Finding the pressure that gives TaNbN2 (P-6m2) the wanted lattice parameter a

This memo describes a search for the pressure at which TaNbN2 (P-6m2) has a lattice parameter a of 2.937 Å, within 0.002 Å. Each run is a calculation with PBEsol in VASP. The available settings are limited to 0, 3, 6 and 12 GPa, and no runs are possible between or beyond them.

The search begins at 0 GPa. The result is 2.952 Å. With the result too high, the choice of the next setting follows from the fact that pressure usually shortens the lattice parameters. Running 3 GPa gives 2.944 Å.

From the last two runs, a linear estimate places the target near 5.6 GPa. The run at 6 GPa, the nearest available setting, gives 2.936 Å. This is within the tolerance, so the search ends here after three runs.

The following table gives each run in turn, in the same order as the calculations were done.

| pressure (GPa) | a (Å) |
|---|---|
| 0 | 2.952 |
| 3 | 2.944 |
| 6 | 2.936 |